**Which of the films with (10-10) faces has the required electron affinity**

The aim is to find, among 8 films with (10-10) faces, one with an electron affinity of 4.094 eV to within 0.050 eV. Each candidate was calculated in turn with PBEsol in GPAW 26.7.0. For each candidate, the band gap from earlier calculations is as follows:

| candidate | crystal structure | film | band gap (eV) |
|---|---|---|---|
| GeSn(10-10) | wurtzite | 11.2 Å, H-capped | 0.4 |
| In3Sb2P(10-10) | – | 12 Å, P at the surface | 0.4 |
| Ge(10-10) | P6_3/mmc | 13.8 Å, H-capped | 0.4 |
| Al2S3(10-10) | R-3c | 5.2 Å | 2.9 |
| In3Sb2As(10-10) | – | 12 Å, As at the surface | 0.5 |
| LuF3(10-10) | P-3m1 | 6.7 Å | 6.6 |
| AlN(10-10) | wurtzite | 16.2 Å | 2.8 |
| CsICl2(10-10) | R-3m | 7.2 Å | 2.1 |

Among earlier results for films with (10-10) faces, those with a larger band gap mostly have a smaller electron affinity, which guides the choice here.

1. The first candidate is In3Sb2P(10-10), with an electron affinity of 4.555 eV.
2. Above the target, hence a larger band gap: CsICl2(10-10), with 2.1 eV, gives 3.764 eV.
3. The result is below the target, so we moved to In3Sb2As(10-10), whose band gap is smaller at 0.5 eV. It gives 4.307 eV.

The closest result was 4.307 eV, obtained for In3Sb2As(10-10). That is not close enough, as the results and the guiding rule indicate a band gap between 0.5 eV and 2.1 eV, and no candidate left untried lies in that range. The search therefore closes without a result.